**Required share of Ti replaced by Sn for a target mean nearest-neighbour distance in TiSeS (single layer)**

Task: find the share of Ti replaced by Sn at which the mean nearest-neighbour distance of TiSeS (single layer) reaches 2.48 Å, within 0.01 Å. Calculations use PBEsol in GPAW 26.7.0. The run grid is fixed at 0, 33.3, 66.7 and 100 %. Points between these settings cannot be run.

Start at 0 %. Result: 2.44 Å.

Run one was made at an extreme setting and came out too low. That leaves settings on one side only. 66.7 % is next, with a result of 2.52 Å.

A linear estimate puts the target near 33 %. The run at 33.3 %, the nearest available, gives 2.49 Å.

The result is close enough to 2.48 Å. The search ends here, after three runs.